## Setting the volume per atom of Sr2TiNbO6 (P4/mmm) by strain along [001] under uniaxial stress

The aim here is to find the strain along [001] under uniaxial stress at which Sr2TiNbO6 (P4/mmm) has a volume per atom of 12.93 Å³, give or take 0.01 Å³. Each run uses PBE in VASP. For this, the options are -2, -1, 0, +1 and +2 %, with nothing outside that list.

First up is 0 %, giving 12.86 Å³. +1 % comes next, because the value is too low and stretching a crystal usually gives it more volume. This run gives 12.93 Å³. This is close enough to 12.93 Å³, and the search ends.